Which biaxial strain in the (0001) plane puts the strain normal to the plane of CaMg2Sb2 (P-3m1) at −0.5 %, allowing 0.1 % either way? Runs with MS2 in VASP provide the answer. Runs were possible at a fixed set of values, namely -1.5, -0.75, +0.75 and +1.5 %.

We start at −1.5 %. The result is 1.0 %.

A known effect guides the next step: a crystal that is stretched in a plane usually gets thinner across it. The value so far is too high. So the search moves to +0.75 %. That run gives −0.5 %.

That counts as a match for −0.5 %. The search stops after two runs.